At which pressure does K2PbClF6 (Fm-3m) reach a volume per atom of 19.34 Å³, within 0.08 Å³? This is answered with PBEsol calculations in Quantum ESPRESSO. Only the settings 0, 0.5, 1 and 2 GPa are available for calculation.

Run 1 is at 0 GPa and gives 20.94 Å³. The search has so far given a value that is too high. We used the fact that pressure lowers the volume per atom to choose the next setting. That setting is 1 GPa. The result is 20.03 Å³. A linear estimate gives about 1.76 GPa. The nearest setting that can be used is 2 GPa. It gives 19.38 Å³. The target is met within the tolerance. The search ends with this run.